To find the pressure at which Hg2BiBr (R-3m) had a density of 10.0 g/cm³, within 0.1 g/cm³, a series of r2SCAN calculations was run in the unnamed code. Runs were possible at 0, 2, 4 and 6 GPa and at no intermediate or further settings.

Starting at 0 GPa, the first result was 9.5 g/cm³.

The result up to this point had been too low. As pressure raises the density, 2 GPa lay on the side that should correct this, and it gave 10.0 g/cm³. Since this fell within the tolerance, the search stopped after two runs.